# Tuning the strain normal to the plane of MoSiGe (I4mm) by biaxial strain in the (001) plane

Using GPAW 26.7.0 with PBEsol, we searched for the biaxial strain in the (001) plane that brought the strain normal to the plane of MoSiGe (I4mm) to -0.5 %, within a tolerance of 0.1 %. Only the settings -2, -1, +1 and +2 % were available for the calculations.

A first calculation was performed at -2 % and yielded 1.0 %. Because a crystal that is stretched in a plane usually gets thinner across it and the last result was too high, the search proceeded to +1 %. This run gave -0.4 %. The target of -0.5 % was thus met within the tolerance, and no further runs were made.